In this exercise, the effective hole mass of 12 crystals that contain gallium is calculated one candidate at a time, using LAK in VASP 6.6.1, until one comes within 0.020 mₑ of 0.561 mₑ. The table below lists the minimum direct gap of every candidate, taken from earlier calculations.

```
candidate          minimum direct gap (eV)
YGaN2 (P-4m2)                          2.3
Ga3As2P (I-4m2)                        1.5
Sc2GaN3 (P-3m1)                        2.6
GaP (wurtzite)                         2.1
Ga2InB2N5 (I-4m2)                      2.2
Ga3In2As5 (Imm2)                       0.5
Ga4As3P (Cm)                           1.3
GaIn3N4 (P3m1)                         0.5
ScGaO3 (R3m)                           2.7
GaAlAs2 (P-4m2)                        1.7
AlGaIn4N6 (P3)                         1.0
ScGaIn4N6 (P3)                         1.4
```

Among crystals that contain gallium, a larger minimum direct gap has mostly gone with a larger effective hole mass in earlier results. This helps us decide which candidate to try. The search begins with AlGaIn4N6, for which the result is 0.350 mₑ. Since the value is too low, we try ScGaIn4N6, whose minimum direct gap is larger at 1.4 eV. The result is 0.549 mₑ. That is within the tolerance, so the search ends here after two runs.